The question is which biaxial strain in the (11-20) plane gives Si3Ge4Sn3 (R3m) a volume per atom of 26.899 Å³, within 0.050 Å³. It was answered by calculations with vdW-DF-C09 in SIESTA. Bear in mind that we can only look at 0, +1, +2 and +3 %, since those are the settings for which runs can be done here.

The first run, at 0 %, gives 25.884 Å³. The value so far is too low. Since stretching a crystal usually gives it more volume, the next setting to try is +2 %, which gives 26.552 Å³. From the last two runs, a linear estimate places the target at about +3.0 %. At +3 %, the closest available setting, the result is 26.904 Å³. That is close enough to the target of 26.899 Å³, and the search ends.